For In2BiSb (P4mm), the strain along [100] under uniaxial stress is sought at which its volume per atom comes to 28.42 Å³, within 0.01 Å³, by means of PBE+D3(BJ) calculations performed with GPAW 26.7.0. Calculations are available only at 0, +0.75, +1.5 and +2.25 %, so the answer can be given only in terms of these settings.

The first run, at +1.5 %, gives 28.47 Å³. It is established that stretching a crystal usually gives it more volume. As the value found up to this point is too high, the search continued at 0 %, where the calculation gave 28.37 Å³. A linear estimate based on the last two runs puts the target near +0.75 %. Since the closest setting available is +0.75 %, the run is made there, with a result of 28.42 Å³. Since this agrees with the target of 28.42 Å³ within the tolerance, no further runs are needed.

The table below summarises these runs, each listed in its place in the sequence of the work.

\begin{tabular}{lr}
\hline
strain (\%) & volume per atom (Å³) \\
\hline
1.5 & 28.47 \\
0 & 28.37 \\
0.75 & 28.42 \\
\hline
\end{tabular}